Search among 14 crystals of space group Cm for a band gap of 1.63 eV, tolerance 0.04 eV. Method: r2SCAN+D3(BJ) in GPAW 26.7.0, one candidate per run. Before these calculations, the structures were relaxed with PBE+D3(BJ). The search starts from the known mean atomic mass of each crystal, listed here.

```
candidate     mean atomic mass (u)
SnSeS                        76.58
Ga7InSe4S4                   65.44
GaIn2Se2S                    81.56
Ga5InSe4S2                   70.29
GaInSe2                      85.62
In2SeS                       85.17
Al2In4Se3S3                  70.53
Al2GaB3N6                    20.01
Ga2TeSe                      86.50
Ga2In4Se3S3                  77.65
Si3Ge3As2P4                  47.99
Ge2Se3S                      69.04
AlGaIn4Se3S3                 74.09
Ge2SeS3                      53.40
```

In earlier results for crystals of space group Cm, mean atomic mass and band gap mostly move in opposite directions. A higher mean atomic mass points to a smaller band gap. The next candidate is picked on that basis.

We start with Ga5InSe4S2. Result: 1.35 eV. Too low. Next is a crystal with a lower mean atomic mass: Ga7InSe4S4, at 65.44 u. It gives 1.53 eV. Below target. Next candidate: Ge2SeS3, whose mean atomic mass is lower at 53.40 u. Result: 1.65 eV. The target was 1.63 eV. This crystal meets it, so the search stops.